### Screening of crystals of space group R3m for a wanted volume per atom

Calculations with GFN1-xTB in tblite are made for one candidate at a time, to find which of 16 crystals of space group R3m has a volume per atom of 25.8 Å³ within 0.6 Å³. The table below gives the mean atomic mass, which is known beforehand for each candidate.

```
candidate    mean atomic mass (u)
Al5SbAs3P                    51.2
Al3In2As2P3                  55.3
Al3GaAsP3                    39.8
B7P3N4                       16.0
AlInP2                       50.9
Si8GeSn                      41.6
TiN                          30.9
Ga7Sb2As4P                   75.9
AlB6P7                       22.0
Si3Ge                        39.2
Al3Ga2As3P2                  50.7
Ga6InAs7                     75.5
Al2Ga2InAs5                  68.3
In3BP4                       59.9
Al2Ga3BiAs4                  77.2
Ga3In2P5                     59.4
```

Earlier results for crystals of space group R3m show that a higher mean atomic mass mostly goes with a larger volume per atom. This is used to guide the choice.

1. The search starts with Si8GeSn, giving 23.0 Å³.
2. The value lies below the target. The next candidate, Al5SbAs3P, has a higher mean atomic mass (51.2 u) and yields 22.2 Å³.
3. With Al5SbAs3P, the search moves away from the target despite the rule of thumb, indicating that the mean atomic mass is not all that counts. Further candidates are considered. As the value is too low, In3BP4 is calculated next, its mean atomic mass being higher at 59.9 u. The result is 23.1 Å³.
4. The result falls short of the target, and a candidate with a higher mean atomic mass is therefore chosen, namely Al2Ga2InAs5 (68.3 u). It yields 23.3 Å³.
5. This is too low, so a crystal with a higher mean atomic mass is taken next: Al2Ga3BiAs4, with 77.2 u. It gives 25.6 Å³.

The crystal sought is thus found after five runs.